For GaAs (zinc blende), we look for the biaxial strain in the (110) plane at which the minimum direct gap equals 1.329 eV within 0.030 eV. Each run uses HSE06@PBE in GPAW 26.7.0. The geometries rest on PBEsol, with which we relax each crystal before the calculations reported here. Our calculations admit no settings other than -1, 0, +1 and +2 %.

We begin at 0 % and obtain 1.263 eV. We are below the target but cannot yet tell which way to move, so we calculate at +1 % as well. This gives 1.051 eV.

Moving the wrong way on the last step, we switch to -1 %, on the other side, and find 1.332 eV. Here the result reaches the target of 1.329 eV within the tolerance, and the search ends.

All runs from the preceding discussion appear in the table below in the order of their execution.

```
strain (%)  minimum direct gap (eV)
0                             1.263
1                             1.051
-1                            1.332
```